Dependence of the density of states near the Fermi level of CrP (Pnma) on biaxial strain in the (100) plane

The aim is to find the biaxial strain in the (100) plane for which CrP (Pnma) has a density of states near the Fermi level of 0.778 states/eV per atom, to within 0.004 states/eV per atom. Calculations with PBE, carried out in Quantum ESPRESSO 7.5, serve this purpose. Calculations can be performed only at the following settings: -4.5, -3, -1.5 and 0 %.

The starting point is 0 %, which gives 0.873 states/eV per atom.
The search began at the edge of the range of settings, where the computed value proved too high. All remaining candidates lie on a single side, and among them −1.5 % is examined next, with a result of 0.825 states/eV per atom.
According to a linear estimate from the last two runs, the target lies at about −3.0 %. The calculation is carried out at −3 %, the nearest available setting, and produces 0.788 states/eV per atom.
The last step went in the right direction but not far enough. The next run is therefore made at −4.5 %, further along, and gives 0.777 states/eV per atom.
This agrees with the target within the tolerance, so no further calculation is required.
Interpolation between the runs places the exact value of 0.778 states/eV per atom at about −4.36 %.